Finding the pressure that gives SiGeSn2 (R3m) the wanted volume per atom

For SiGeSn2 (R3m), I'm looking for the pressure that gives a volume per atom of 26.92 Å³ ± 0.04 Å³, using PET-OMAD-S in UPET. For this check, the available settings are 0, 0.5, 1 and 1.5 GPa, so the answer has to come from one of those.

Starting at 0 GPa gives 27.65 Å³.

The value so far is too high. Since pressure lowers the volume per atom, the next run goes to 0.5 GPa, which gives 27.40 Å³.

The last two runs, joined by a straight line, hit the target at roughly 1.46 GPa. 1.5 GPa is the nearest setting I can use, and it gives 26.93 Å³.

Close enough to the target of 26.92 Å³. Done after three runs.